At which shear strain between [110] and [001] does the mean nearest-neighbour distance of CdS (zinc blende) reach 2.5001 Å, within 0.0010 Å? We answer this with Stillinger-Weber calculations in LAMMPS 22 Jul 2025. We can only run the calculations at 0, +1.5, +3 and +4.5 %.

At 0 %, the first result is 2.5266 Å.

The value from the first run, made at the extreme setting, is too high. With only one direction left, we take +3 % next. The result is 2.5091 Å.

A straight line through the last two runs reaches the target at about +4.5 %. The nearest available setting is +4.5 %, which gives 2.5004 Å.

That is within the tolerance, and the search ends after three runs.